Problem: at which share of Se replaced by S does the mean nearest-neighbour distance of CdSe (wurtzite) reach 2.574 Å, within 0.005 Å? I answer this with Stillinger-Weber calculations in LAMMPS. Runs are only possible at 0, 25, 50, 75 and 100 %.

I start at 50 %, which gives 2.553 Å. This is too low, and one run does not tell me which way to go, so I try 25 %. It gives 2.575 Å.

The result lies within the tolerance, and I end the search. Interpolating between the runs, I would expect exactly 2.574 Å at about 26.1 %.